The question was at which biaxial strain in the (100) plane the density of Ti6CN5 (C2/m) would come to 5.234 g/cm³, with a tolerance of 0.010 g/cm³. Calculations with r2SCAN in VASP were used to answer it. Runs were limited to -1, 0, +1 and +2 %, and the answer was sought among these settings only.

The search began with a run at 0 % and a result of 5.304 g/cm³. The value at that point was too high. Since stretching a crystal usually lowers its density, the next run used +1 %, which gave 5.230 g/cm³. That result was close enough to 5.234 g/cm³, so the search stopped after two runs.